# Finding the biaxial strain in the (0001) plane that gives Nb2SiN3 (P-3m1) a chosen density

In this search, the setting that changes is the biaxial strain in the (0001) plane, and the goal is a density of 7.44 g/cm³ for Nb2SiN3 (P-3m1), within 0.03 g/cm³. All runs use PBE in VASP. The calculations can only be carried out at a fixed set of settings, namely -3.6, -2.4, -1.2 and 0 %.

A first calculation at 0 % yields 7.22 g/cm³.

The value so far is too low. Since stretching a crystal usually lowers its density, the next setting to try is -2.4 %, on the side this points to. It gives 7.49 g/cm³.

Since the runs at -2.4 % and 0 % bracket the target, we try -1.2 %, which lies between them, and get 7.35 g/cm³.

Here the search comes up empty. The results for -2.4 % and -1.2 % lie on either side of 7.44 g/cm³, and there is no setting between them to try. Neither is within the tolerance, though -2.4 % is the closer one, with 7.49 g/cm³. Joining the two results with a straight line gives an estimate of about -2.0 %.